Calculations with PBEsol in VASP 6.6.1 are used to find the biaxial strain in the (001) plane at which the volume per atom of AlGaCu2Te4 (I-4) equals 26.742 Å³ within 0.020 Å³. The choice is limited to -0.5, 0, +0.5 and +1 %, since calculations are possible at these settings and at no others.

The search begins at 0 %, with a result of 26.861 Å³.

It is known that stretching a crystal usually gives it more volume. Because the current value is too high, the next run used -0.5 % and obtained 26.747 Å³. That result is within the tolerance, and the search stops after two runs.